# AlIn3Sb4 (R3m): setting the volume per atom by biaxial strain in the (0001) plane

This brief seeks the biaxial strain in the (0001) plane that brings the volume per atom of AlIn3Sb4 (R3m) to 34.7 Å³ within 0.1 Å³, using PBEsol in VASP. Runs can be performed only at 0, +1.5, +3 and +4.5 %.

The search starts at 0 %, which gives 33.3 Å³.

The value so far is too low. Since stretching a crystal usually gives it more volume, the next setting is +3 %, which gives 34.7 Å³.

That meets the target of 34.7 Å³ within the tolerance, and the search stops after two runs.